At which pressure does the density of Ga2TeSe (P-6m2) reach 5.9 g/cm³, within 0.1 g/cm³? Calculations with PET-MAD-S 1.6+D3(BJ) in UPET 0.3.1 answer this. Runs can only be done at 0, 1, 2, 3 and 4 GPa. Nothing in between is available.

We start at 0 GPa and obtain 5.3 g/cm³. So far the result is too low. It is known that pressure raises the density. This points to 1 GPa as the next setting, and it gives 5.5 g/cm³. The linear estimate from the last two runs puts the target near 3.0 GPa. We run at 3 GPa, the closest setting, and obtain 5.7 g/cm³. Joining the last two results by a straight line gives about 5.0 GPa for the target. At 4 GPa, the nearest setting, the result is 5.9 g/cm³. That is close enough to the target of 5.9 g/cm³, so the search stops here after four runs.